Calculations with PBEsol, performed in VASP 6.6.1, are used to find the strain along [0001] under uniaxial stress that brings the density of InAlN2 (P3m1) to 5.57 g/cm³ within 0.01 g/cm³. The set of settings for which runs are possible is limited to -4.5, -3, -1.5 and 0 %.

A first run at -3 % gives 5.54 g/cm³.

The last value was found to be too low. This points to the side of -4.5 %, because stretching a crystal usually lowers its density, and a value of 5.57 g/cm³ was obtained with that setting.

The target value, 5.57 g/cm³, is thus reached within the tolerance, and the search was stopped.